Crystals of space group Cmmm and their mean nearest-neighbour distances: finding the one we needed

Here the task was to find, among 13 crystals of space group Cmmm, a crystal with a mean nearest-neighbour distance of 2.14 Å (tolerance 0.03 Å). We worked through them one by one with PET-MAD-S 1.6 calculations in UPET 0.3.1. This was the mean atomic mass we already knew for each candidate:

```
candidate	mean atomic mass (u)
Hf2TaNbC4	85
Nb2W2CN3	76
Ta2O5	63
WGeO4	53
TaBiO4	76
LiTa2AgS6	67
ReMoO6	47
GaIn3Te4	116
MoTe2Se9	88
NbInS2O2	51
Zr2HfPb3S9	85
La2LuAl3O9	45
W2MoSe9	98
```

Earlier work on crystals of space group Cmmm had shown that a higher mean atomic mass mostly meant a larger mean nearest-neighbour distance, so we chose accordingly.

1. Our first calculation was for MoTe2Se9 and gave a mean nearest-neighbour distance of 2.50 Å.
2. To bring the value down, the next pick had a lower mean atomic mass. It was LiTa2AgS6, whose mean atomic mass was 67 u, and the result was 2.49 Å.
3. The value was too high. Next came La2LuAl3O9, a crystal with a lower mean atomic mass (45 u), and it gave 2.01 Å.
4. From the last two results, a straight line gave about 51 u as the mean atomic mass to aim for. Among the remaining crystals NbInS2O2 was closest, at 51 u, and it gave 2.16 Å.

So this was the crystal we had been looking for.